**Selecting a crystal by density among crystals that contain germanium**

Question: which of the 16 crystals that contain germanium has a density of 5.15 g/cm³, within 0.20 g/cm³? The density is calculated with PBE in the unnamed code, one candidate at a time.

The mean atomic mass of each candidate is already known:

```
candidate          mean atomic mass (u)
Ge2Sb2Te (P6/mmm)                 103.3
TiMo3Ge8 (C222)                    76.4
SiGe6 (Cmmm)                       66.3
TlGe (P4/nmm)                     138.5
Ca2Ge2N (P4/mmm)                   47.9
MgGeC2 (P6_222)                    30.2
YGe3Sb (Pm-3m)                     85.7
CaGeH4 (P4/nbm)                    19.5
CrMo2Ge6 (I4/mmm)                  75.5
Cu6GeSb (P-6m2)                    72.0
Ge2Se (R3m)                        74.7
SiGe3O8 (C2/m)                     31.2
Ge2SnTe3 (P3m1)                   107.8
Ge2S (Pnnm)                        59.1
GeSe (rock salt)                   75.8
TiTa3Ge8 (C222)                    97.6
```

Trend for crystals that contain germanium from earlier results: higher mean atomic mass, mostly higher density. The candidates are chosen accordingly. Starting with TlGe, the density comes out as 8.06 g/cm³. Too high, so a crystal with a lower mean atomic mass is next: TiTa3Ge8, with mean atomic mass 97.6 u. It gives 9.88 g/cm³. With TiTa3Ge8, the result moved away from the target. The rule of thumb fails here, so mean atomic mass is not the only factor. The search continues. Since the last result is too high, the next candidate has a lower mean atomic mass: MgGeC2, at 30.2 u, giving 2.88 g/cm³. Linear estimate from the last two results: mean atomic mass about 52.1 u. Closest remaining candidate: Ca2Ge2N, at 47.9 u. Result: 2.84 g/cm³. The result for Ca2Ge2N moved away from the target, against the rule of thumb. So mean atomic mass is not all that counts. The search continues. Since the last result is too low, the next candidate has a higher mean atomic mass: YGe3Sb, at 85.7 u, giving 5.05 g/cm³. This meets the target of 5.15 g/cm³, so the search ends with this crystal.